Calculations with PBEsol in GPAW determine at which pressure the mean nearest-neighbour distance of W4Si3Ge5 (Imm2) reaches 2.5898 Å within 0.0020 Å. Calculations are available only at 0, 5, 10 and 15 GPa.

A first run at 0 GPa gives 2.6321 Å. Because pressure usually brings the atoms closer together, a value that is too high calls for 10 GPa. This gives 2.6027 Å. A straight line through the last two runs reaches the target at about 14.4 GPa. The nearest available setting, 15 GPa, gives 2.5893 Å. The result matches the target of 2.5898 Å within tolerance, and no further runs are needed.

Below, each run is listed in the order in which it was carried out.

| pressure (GPa) | mean nearest-neighbour distance (Å) |
|---|---|
| 0 | 2.6321 |
| 10 | 2.6027 |
| 15 | 2.5893 |